The aim is to find the biaxial strain in the (10-10) plane giving YRu3Si2 (P6/mmm) a volume per atom of 15.6 Å³, accurate to 0.1 Å³. Each run is an r2SCAN calculation in VASP 6.6.1. We can run calculations at -2, -1, 0, +1 and +2 % and at no other settings.

The first run, at -1 %, gives 15.8 Å³.

The current value is too high. It is known that stretching a crystal usually gives it more volume, so -2 % is the sensible next step. The run at -2 % gives 15.6 Å³. That is close enough to the target of 15.6 Å³, and the search stops after two runs.